Setting the volume per atom of Nb (bcc) by varying the isotropic strain

For Nb (bcc), the volume per atom depends on the isotropic strain. The aim is a volume per atom of 17.4 Å³, within 0.1 Å³. We calculate it with PBE in the unnamed plane-wave code. Runs are possible at -3, -2.5, -1.5, -1, 0, +0.5, +1, +1.5, +2, +2.5 and +3 %, and at no other setting.

The first setting is 0 %. It gives 18.2 Å³. So far the result is too high. It is known that a stretched lattice has more volume per atom. The search therefore moves to -2.5 %. The value there is 16.8 Å³. A straight line through the two latest results suggests about -1.43 %. Since -1.5 % is the nearest setting, we run there. It gives 17.4 Å³. This is within the tolerance. No further run is needed.